For CsGa7 (R-3m), the density depends on the strain along [0001] under uniaxial stress. Runs with r2SCAN in VASP are used to find where it equals 5.601 g/cm³, within 0.006 g/cm³. Runs are possible at -1, 0, +1 and +2 % and at no other setting.

The first run, at +2 %, gives 5.521 g/cm³.

The value so far is too low. It is known that stretching a crystal usually lowers its density. The next setting is therefore 0 %, on the side this points to. It gives 5.603 g/cm³. The result falls within the tolerance around the target. The search is complete after two runs.